Goal: find the strain along [100] under uniaxial stress at which the volume per atom of HfNbSi2O8 (P2) is 10.65 Å³, give or take 0.01 Å³. The calculations are done with PET-OMAD-S in UPET. Runs can only be done at the following settings: -3.6, -2.4, -1.2 and 0 %.

The first run, at 0 %, gives 10.72 Å³. We know that stretching a crystal usually gives it more volume. With the current value too high, that points toward −2.4 %, which comes out at 10.59 Å³. A linear estimate based on the last two runs lands at about −1.3 %. The run at the nearest setting, −1.2 %, gives 10.65 Å³. That lands within the tolerance, so we are done after three runs.